Which of 14 crystals that contain barium has a band gap of 3.607 eV, within 0.100 eV? We compute the band gap one candidate at a time with PBEsol in VASP 6.6.1. From earlier calculations, the candidates have the following formation energies:

| candidate | formation energy (eV/atom) |
|---|---|
| BaSrHf2O6 (Pmc2_1) | −3.486 |
| BaSr2CaZr4O12 (Imm2) | −3.356 |
| BaSn2P2 (I4/mmm) | −0.275 |
| BaMgC4 (Cmmm) | 0.445 |
| Ba2Ag2SbP (P-6m2) | −0.730 |
| BaSrZrHfO6 (Cm) | −3.458 |
| BaSrHgP2 (P3m1) | −0.732 |
| BaMn3O4 (Cmmm) | −1.666 |
| Ba2Mn3As2O2 (I4/mmm) | −1.280 |
| BaTeSe (Cc) | −1.246 |
| BaPbC2S2N2Cl2 (Pm) | −0.702 |
| BaSrHfTiO6 (Pmmm) | −3.352 |
| Ba2VSiS6 (P-3m1) | −1.336 |
| BaHfS3 (I4/mcm) | −1.910 |

Among crystals that contain barium, a higher formation energy has mostly gone with a smaller band gap in earlier results. The choice follows this.

First up is Ba2Ag2SbP: 0.000 eV. Since the value is too low, we pick BaSrHf2O6 with its lower formation energy (−3.486 eV/atom) and obtain 3.567 eV. The result is within tolerance, so this is the crystal sought, and the search ends after two runs.